Locating the biaxial strain in the (010) plane that yields the required density in In5Sb2As2P (Cm)

To find the biaxial strain in the (010) plane giving In5Sb2As2P (Cm) a density of 5.336 g/cm³ (tolerance 0.010 g/cm³), a series of PET-OMat-S calculations was carried out in UPET 0.3.1. The settings open to calculation are limited to -3.6, -2.4, -1.2 and 0 %.

At 0 %, the first calculation gives 5.254 g/cm³. At this stage the result is too low. It is known that stretching a crystal usually lowers its density, so the search moved to -1.2 %, which gave 5.340 g/cm³.

The result is within the tolerance, and no further runs are needed. An interpolation between the runs puts the point of exactly 5.336 g/cm³ at roughly -1.14 %.